## Finding the strain along [001] under uniaxial stress that gives BiO2 (C2/c) a target static permittivity

The goal is a static permittivity of 30.09, within 0.08, for BiO2 (C2/c), and the setting we vary is the strain along [001] under uniaxial stress. All runs use PBEsol in the unnamed code. Only the settings 0, +1, +2 and +3 % are available for runs, so the search is limited to these.

Starting from +3 %, the result is 27.67.

Since the extreme setting we began with gave a value that was too low, the search could only proceed in one direction. Running +1 % next gave 30.04. This meets the tolerance, and the search is finished.